Among 14 crystals that contain tantalum, one with a formation energy of −2.5122 eV/atom within 0.1000 eV/atom is sought. SevenNet-l3i5 calculations in SevenNet, one candidate at a time. Already known mean atomic mass per candidate:

| candidate | structure | mean atomic mass (u) |
|---|---|---|
| TaReSi2Pb2 | C2/m | 140 |
| TaNbCo6 | P-6m2 | 78 |
| Sr2ScTaO6 | Amm2 | 50 |
| ZrTaW2Si4 | Pm | 94 |
| TaNb3O8 | Cmmm | 49 |
| LaY5Ta2O14 | C2/m | 53 |
| Ta2Ni | I4/mcm | 140 |
| HfTa2 | cubic Laves | 180 |
| TaCo2Cu | P4/mmm | 91 |
| TiTaNbC3 | I4mm | 60 |
| LuTaO4 | Pmn2_1 | 70 |
| LiTaO3 | Cmcm | 47 |
| TaMoSi2Ge2 | C2/m | 80 |
| K2TaSbO6 | Fm-3m | 48 |

Among crystals that contain tantalum, those with a higher mean atomic mass have mostly had a higher formation energy in earlier results, which guides the search.

First candidate: TaMoSi2Ge2, −0.2799 eV/atom. The result is too high, which points to a lower mean atomic mass. The next candidate is therefore LiTaO3, with a mean atomic mass of 47 u, and it gives −2.5649 eV/atom. Match found after two runs: this crystal meets −2.5122 eV/atom within tolerance.